The aim is to find, among 11 crystals of space group P-3m1, a crystal whose maximum zone-centre phonon frequency without LO shift is 322.42 cm⁻¹ within 30.00 cm⁻¹. We calculate one candidate after another, using PBEsol in VASP 6.6.1.

The table below lists the known mean atomic mass of each candidate.

```
candidate    mean atomic mass (u)
Ge3SeS2                     60.16
Ta2Nb                      151.60
Rb2PtC2                     78.01
Sn3TeSe2                   106.95
Pt2Si3                      94.88
CaMg2As2                    47.71
K3LiCr2O8                   25.44
Ni2Ge3                      67.06
Sc2AlN3                     26.49
Rb2Al2Sb2O7                 44.65
Pb3SeS2                    127.45
```

Earlier results for crystals of space group P-3m1 show that those with a higher mean atomic mass mostly have a lower maximum zone-centre phonon frequency without LO shift, and we use this to guide the choice. Rb2Al2Sb2O7 goes first, with a maximum zone-centre phonon frequency without LO shift of 994.80 cm⁻¹. The value is too high. Pt2Si3 has a higher mean atomic mass, namely 94.88 u, so it comes next, giving 319.53 cm⁻¹. The value agrees with the target within the tolerance, and the search is complete after two runs.